A target band gap in crystals of space group Cm

So we have 10 crystals of space group Cm to pick from. Target band gap: 0.58 eV, tolerance 0.05 eV. Calculations are PBE in CP2K, one crystal at a time. The structures weren't relaxed with the same method. That was done beforehand with PBEsol. What we know going in is the mean atomic mass of every candidate:

| candidate | mean atomic mass (u) |
|---|---|
| YSc4In2N7 | 43 |
| Sn4Te2SeS5 | 81 |
| Ta5NbN6 | 90 |
| TiWCN | 64 |
| Y2SiGeO7 | 36 |
| MgZn6CdO8 | 41 |
| Sc2FeBiO6 | 45 |
| Al5In3Sb2As2P4 | 62 |
| AlGaSe3 | 67 |
| Zn3CuO4 | 40 |

Here is a useful trend. Among crystals of space group Cm, when the mean atomic mass is higher, the band gap is mostly smaller. Earlier results show this. We follow it. We start with MgZn6CdO8. Its band gap comes out at 0.85 eV. That's above the target. We go for a higher mean atomic mass: Sc2FeBiO6, with 45 u. Result: 1.28 eV. The result for Sc2FeBiO6 moved away from the target. That goes against the rule of thumb. So the mean atomic mass isn't all that counts. We keep going. As the result is too high, we proceed to Al5In3Sb2As2P4, whose mean atomic mass of 62 u is higher. The calculation gives 0.58 eV. Good. This is the crystal we wanted.